We want the biaxial strain in the (001) plane at which the minimum direct gap of BaCaTi2O6 (Amm2) comes to 2.525 eV, give or take 0.006 eV. Calculations with PBE in VASP should tell us. Keep in mind that the calculations can only be done at -1, 0, +1 and +2 %.

Starting point: 0 %, which gives 2.579 eV. Too high so far. One run is not enough to know which way to go, so a second one at +2 % follows, giving 2.511 eV. Since 0 % and +2 % bracket the target, we try +1 %, which sits between them, and get 2.540 eV. This one does not converge on a setting. The target, 2.525 eV, lies between what +1 % and +2 % give, and both are outside the tolerance. +2 % comes closest with 2.511 eV. Linear interpolation suggests about +1.5 % would hit it.